We sought the shear strain between [100] and [001] at which Zn2NiPd (Pmmm) had a mean nearest-neighbour distance of 2.562 Å, within 0.001 Å, and answered the question with PET-OMat-S in UPET. Only the settings 0, +1.2, +2.4 and +3.6 % were open to calculation.

The search began at 0 %, where the value came out at 2.572 Å. The first run used the extreme setting at one end of the available range, and its value was already too high. Only settings on one side of it could therefore bring the value down, and the next run used +2.4 %, which gave 2.553 Å. A straight line through the two most recent runs met the target at roughly +1.3 %. Since +1.2 % was the nearest available setting, it was taken next. It gave 2.563 Å. The result was therefore close enough to the target of 2.562 Å, and no further runs were made.

The complete record of runs, in the order in which they were made, is given in the following table.

```
strain (%)  mean nearest-neighbour distance (Å)
0                                         2.572
2.4                                       2.553
1.2                                       2.563
```